The aim is to find the isotropic strain that gives ZrS2 (CdI2 type) a pressure of 1.27 GPa, to within 0.30 GPa. Runs with PBE+D3(BJ) in the unnamed plane-wave code settle the question. Runs are available only at the following settings: -3, -2.5, -2, -1.5, -1, +0.5, +1, +1.5, +2.5 and +3 %.

Starting at -1.5 %, the calculation gives 2.26 GPa. So far the result is too high. It is known that compressing the lattice raises the pressure, which points the search toward +0.5 %. That run gives -0.64 GPa. A linear estimate based on the last two runs suggests -0.82 %. Since -1 % is the nearest setting available, that is where the next run goes. It gives 1.46 GPa. This is close enough to 1.27 GPa, so no further runs are needed.